### Finding the pressure at which PbS (Cmcm) reaches a target onset of strong absorption

We look for the pressure at which PbS (Cmcm) has an onset of strong absorption of 1.891 eV. A difference of 0.006 eV is allowed. The runs use r2SCAN+rVV10 in VASP. The available settings are 0, 2, 4, 6 and 8 GPa. Runs at any other setting are not possible.

The first setting is 2 GPa. It gives 1.986 eV. We are above the target. To find the direction, we also run at 4 GPa. This gives 1.961 eV. A straight line through the last two runs reaches the target at about 9.6 GPa. The nearest available setting is 8 GPa. It gives 1.888 eV. The result lies within the tolerance of the target value. We stop.

The runs are summed up in the table that follows. They appear in the order in which they were made.

| pressure (GPa) | onset of absorption above 10 per μm (eV) |
|---|---|
| 2 | 1.986 |
| 4 | 1.961 |
| 8 | 1.888 |